Which thickness of a film with (10-10) faces brings the ionisation energy of AlP (wurtzite) to 5.923 eV, within 0.005 eV, can be answered with r2SCAN+D3(BJ) calculations in GPAW 26.7.0, and that is what was done here. The geometries used here come from an earlier relaxation with r2SCAN. The choice is restricted to 6.7, 10, 13.4 and 16.7 Å, since those are the only settings at which runs can be made.

At 6.7 Å, the first result is 5.996 eV. The first run used the setting at the very end of the range, and its result was too high, so the search continued with the settings on the only side left, beginning with 10 Å. It gave 5.926 eV. That is within the tolerance of the target, so the search stops here.